## Screening crystals of 5 elements for a target bulk modulus

Target: a bulk modulus of 55.28 GPa, within 5.00 GPa. Candidates: 9 crystals of 5 elements. Method: PBE in VASP, one candidate per run.

Earlier calculations give the mean nearest-neighbour distance of each candidate:

```
candidate      structure  mean nearest-neighbour distance (Å)
Li2MgPbP2O8          P-3                                1.742
Sc3CuTeSeS3          P-6                                2.397
AlIn3SbAsP2         Pmm2                                2.554
Al2GaB3P3N3         P31m                                1.780
CaLi2MgP2O8          P-3                                1.716
Al3InSbAsP2         Pmm2                                2.475
Mg2CdPI2Cl        P4/mmm                                2.843
BaSrZrTiO6         F-43m                                2.179
Al3In3Sb2As3P       P31m                                2.541
```

In earlier results for crystals of 5 elements, a lower bulk modulus mostly comes with a larger mean nearest-neighbour distance. Candidates are chosen with this in mind.

The first candidate is BaSrZrTiO6. Its bulk modulus comes out at 158.59 GPa.

This is too high, so a crystal with a larger mean nearest-neighbour distance is next: Mg2CdPI2Cl, with 2.843 Å. It gives 41.71 GPa.

Since the value is too low, we try AlIn3SbAsP2. Its mean nearest-neighbour distance of 2.554 Å is smaller. The result is 52.83 GPa.

AlIn3SbAsP2 gives 52.83 GPa and so meets the target of 55.28 GPa after three runs.